The task is to pick from 13 crystals that contain tin one whose refractive index at 589 nm with excitons is 2.30, to within 0.02. I run G0W0+BSE calculations in VASP 6.6.1 for one candidate after another. The structures used here had already been relaxed with HSE06. I use the known mean atomic mass of the candidates, given in the following table.

```
candidate          structure  mean atomic mass (u)
Ba2TiSnO6              Fm-3m                  53.7
Ba2TiSnO6               P4mm                  53.7
Li8GeSnO8               Amm2                  20.8
BaSnPbO4              Cmc2_1                  75.3
SnSiO4                 F-43m                  35.1
BaSrSnO4              Cmc2_1                  58.2
ZrSiGeSnO8             I-4m2                  36.6
Ba2ZrSnO6              Fm-3m                  58.1
SnO2                  rutile                  50.2
BaSnO3      cubic perovskite                  60.8
SrSnO3                  Pnma                  50.9
Li8TiSnO8               Amm2                  19.4
BaCaSnO4              Cmc2_1                  51.4
```

Among crystals that contain tin, a higher mean atomic mass has mostly gone with a higher refractive index at 589 nm with excitons in earlier results, and this guides my choice.

I start with Ba2TiSnO6 (P4mm), whose refractive index at 589 nm with excitons comes out as 2.19. To bring the value up I need a higher mean atomic mass, so I calculate BaSnO3 (60.8 u) and find 2.09. With BaSnO3 I went further from the target, contrary to the rule of thumb. The mean atomic mass alone does not decide the matter, and I go on. Since that falls short, I pick BaSnPbO4, with the higher mean atomic mass of 75.3 u. Its result is 2.31. This is the crystal I was looking for, found after three runs.